### Target minimum direct gap in crystals of space group R-3c

We search 12 crystals of space group R-3c for a minimum direct gap of 4.9 eV, within 0.2 eV. One candidate is calculated at a time, with r2SCAN in VASP. The structures used here come from an earlier relaxation with PBE. Known mean atomic mass of each candidate:

\begin{tabular}{lr}
\hline
candidate & mean atomic mass (u) \\
\hline
Al2O3 & 20 \\
Sc2O3 & 28 \\
Ga2S3 & 47 \\
ScBO3 & 21 \\
Al2S3 & 30 \\
KBiO3 & 59 \\
LuBO3 & 47 \\
LaAlO3 & 43 \\
YCrO3 & 38 \\
YGaO3 & 41 \\
LiNbO3 & 30 \\
GaInO3 & 47 \\
\hline
\end{tabular}

The choice follows a trend seen in earlier results for crystals of space group R-3c. When the mean atomic mass is higher, the minimum direct gap is mostly smaller.

1. The search begins with YCrO3, which gives 2.6 eV.
2. The result is below the target. Next is ScBO3, whose mean atomic mass is lower, at 21 u. It gives 4.8 eV.

The search is complete. This is the crystal it was looking for.